We search 12 crystals of space group Immm for a maximum zone-centre phonon frequency without LO shift of 543.4 cm⁻¹, within 30.0 cm⁻¹. Each candidate needs its own calculation. These use SevenNet-l3i5 in SevenNet. Earlier calculations give the bulk modulus of every candidate. These values are listed below.

```
candidate   bulk modulus (GPa)
Ti2NbCN2                 281.5
RuSi3O8                  298.9
Zr2Hf3N5                 255.8
Zr2ZnNiGe2               126.4
Zr2NbO6                  265.3
Sr2CaF6                   74.1
BiSbTe3                   40.1
YSc2N3                   179.6
Ru3WO8                   254.7
CuAg2PtSn2                76.5
Sc4InN5                  191.8
YCr2B6                   225.1
```

The choice is guided by earlier results for crystals of space group Immm. In those, the bulk modulus and the maximum zone-centre phonon frequency without LO shift mostly increase together. A higher bulk modulus therefore points to a higher maximum zone-centre phonon frequency without LO shift.

1. We start with Sr2CaF6. The result is 335.7 cm⁻¹.
2. The last result is too low. We therefore try Zr2ZnNiGe2, whose bulk modulus of 126.4 GPa is higher. This gives 268.6 cm⁻¹.
3. The value for Zr2ZnNiGe2 is further from the target than before. The bulk modulus alone does not decide the outcome. We keep searching. We are below the target. Next is Sc4InN5, with a higher bulk modulus of 191.8 GPa. Its result is 607.7 cm⁻¹.
4. The last two results give a linear estimate. The target should lie at a bulk modulus of about 179.4 GPa. Among those left, YSc2N3 is closest at 179.6 GPa. It yields 555.1 cm⁻¹.

The value agrees with 543.4 cm⁻¹ within the tolerance. So this crystal is the one we wanted.